Using MACE-MPA-0+D3(BJ) in MACE 0.3.16, we look for the share of In replaced by Tl that brings the formation energy of In4CdAs4Se (R3m) to -0.0296 eV/atom, with a tolerance of 0.0100 eV/atom. The available settings are limited to 0, 25, 50 and 75 %.

The first calculation is done at 0 %. It comes out at -0.2549 eV/atom. The value from the first run, made at one end of the range of settings, is too low. The remaining candidates all lie on one side of it. Taking 50 % next, we get -0.1100 eV/atom. From a straight line through the previous two runs, the estimate is about 78 %. The next run is at 75 %, as near to it as we can get, giving -0.0357 eV/atom. This is close enough to the target, and no further runs are needed.